**Finding the pressure that gives ZrTiO4 (P-4m2) a set volume per atom**

Using PBEsol in Quantum ESPRESSO, we searched for the pressure giving a volume per atom of 10.40 Å³ for ZrTiO4 (P-4m2), to within 0.02 Å³. The search was limited to the settings for which runs were possible, namely 0, 2, 4, 6 and 8 GPa.

At 2 GPa, the first result was 10.28 Å³. So far the value had been too low. As pressure lowers the volume per atom, the search continued at 0 GPa, where the result was 10.40 Å³. This met the target of 10.40 Å³ within the tolerance after two runs in total.